Among 11 crystals of space group P-6m2, a crystal with a bulk modulus of 205.04 GPa, within 7.00 GPa, is sought. The candidates are calculated individually with LDA in VASP. The table below lists the formation energy of each candidate, taken from previous calculations.

\begin{tabular}{lr}
\hline
candidate & formation energy (eV/atom) \\
\hline
Al2AsP & -0.346 \\
NbW2CN2 & -0.855 \\
WMoTe2S2 & -0.581 \\
Rb3ICl2 & -1.954 \\
CsBa2PBr2 & -1.746 \\
Na3ICl2 & -1.746 \\
NaVSeS & -1.075 \\
LaScO3 & -3.556 \\
Y4As2S3 & -1.725 \\
YAlN2 & -1.384 \\
Cr3Ge2 & 0.035 \\
\hline
\end{tabular}

The selection is guided by a trend seen in earlier results for crystals of space group P-6m2: those with a higher formation energy tend to have a higher bulk modulus.

For the first candidate, LaScO3, the bulk modulus comes out as 124.60 GPa. Being too low, the last result points to a higher formation energy. Rb3ICl2, with −1.954 eV/atom, is calculated next and gives 18.53 GPa. The value for Rb3ICl2 runs counter to the rule of thumb, moving away from the target. Formation energy is therefore not the sole guide, and further candidates are considered. Since the value falls short of the target, the next candidate has a higher formation energy. This is Al2AsP (−0.346 eV/atom), which yields 102.66 GPa. The result is too low, so a crystal with a higher formation energy is taken next: Cr3Ge2, with a formation energy of 0.035 eV/atom. It gives 208.99 GPa. With this result inside the tolerance, the crystal is identified and the search stops.